At which strain along [001] under uniaxial stress does the mean nearest-neighbour distance of Fe2GeSeS2 (Pc) reach 2.2128 Å, within 0.0004 Å? Calculations with PBEsol in Quantum ESPRESSO answer this. Only a discrete set of settings can be examined here, namely -2.4, -1.6, -0.8 and 0 %.

Starting at 0 %, we find 2.2135 Å. The value so far is too high. Since stretching a crystal usually moves its atoms apart, the next setting lies on the side that corrects this, and it is -1.6 %. It gives 2.2087 Å.

The target thus lies between the results at -1.6 % and 0 %, so the next run is made at -0.8 %, between the two. It gives 2.2117 Å. The available settings do not allow the target of 2.2128 Å to be met within the tolerance. The two neighbouring settings -0.8 % and 0 % bracket it, and 0 % comes nearer, with 2.2135 Å. A straight line between their results meets the target at about -0.31 %.